Goal: a surface energy of 1.587 J/m² for WO2 (rutile), within 0.010 J/m², by choice of thickness of a film with (100) faces. The runs are done with PBE in VASP 6.6.1. The choice of settings is limited to 5, 7.5, 10 and 12.5 Å.

The first run, at 12.5 Å, gives 1.516 J/m². The first result, taken at an end of the range, was too low. This leaves only one direction open. Running with 7.5 Å gives 1.582 J/m². The value is close enough to the target, so the search ends after two runs.